### Be (hcp): density against pressure

Runs in GPAW with PBEsol are used to find the pressure at which the density of Be (hcp) comes to 1.971 g/cm³, to within 0.010 g/cm³. Calculations are limited to 0, 4, 8, 12 and 16 GPa.

At 0 GPa, the first calculation gives 1.877 g/cm³. So far the result is too low. It is known that pressure raises the density. The search therefore moves to 4 GPa, which gives 1.936 g/cm³. Drawing a straight line through the last two results puts the target near 6.4 GPa. At 8 GPa, the nearest available, the value is 1.991 g/cm³. No setting meets the tolerance. The target of 1.971 g/cm³ lies between the results for 4 GPa and 8 GPa, which are neighbouring settings, but neither is close enough. The nearer is 8 GPa, at 1.991 g/cm³. A straight line between the two results reaches 1.971 g/cm³ at about 6.5 GPa.